Search over biaxial strain in the (11-20) plane for the mean nearest-neighbour distance of MgO (wurtzite)

Target: a mean nearest-neighbour distance of 1.959 Å for MgO (wurtzite), within 0.002 Å. Setting varied: biaxial strain in the (11-20) plane. Method: PBEsol in VASP 6.6.1. The data set covers -3, -1.5, 0, +1.5 and +3 % and no other settings.

First run: at 0 %, 1.974 Å. So far the result is too high. We know that stretching a crystal usually moves its atoms apart. This points to -3 %, which gives 1.960 Å. The result is within the tolerance, so no further run is needed.